For Fe2Ni5Pt (Pmmm), the biaxial strain in the (001) plane is adjusted until the calculated density lies within 0.01 g/cm³ of 11.25 g/cm³. All runs use EAM in LAMMPS. Calculations are available only at the following settings: -3, -2, -1 and 0 %.

At -1 % the calculation yields 11.09 g/cm³.

Present result: too low. Relevant relation: stretching a crystal usually lowers its density. Next setting: -3 %. Result at -3 %: 11.25 g/cm³.

The tolerance is met, and no further runs are needed. The search took two runs.